# Tuning the lattice parameter a of HfS2 (single layer) by share of Hf replaced by Sn

For HfS2 (single layer), the share of Hf replaced by Sn that gives a lattice parameter a of 3.632 Å, within 0.002 Å, is sought with PBEsol calculations in GPAW. Only the settings 0, 25, 50, 75 and 100 % are available for runs.

At 25 %, the result is 3.621 Å.

One run cannot tell which way raises the value. A run at 75 % gives 3.639 Å.

A straight line through the last two runs reaches the target at about 56 %. The nearest available setting, 50 %, gives 3.631 Å.

That is close enough to 3.632 Å, within tolerance, so no further run is made.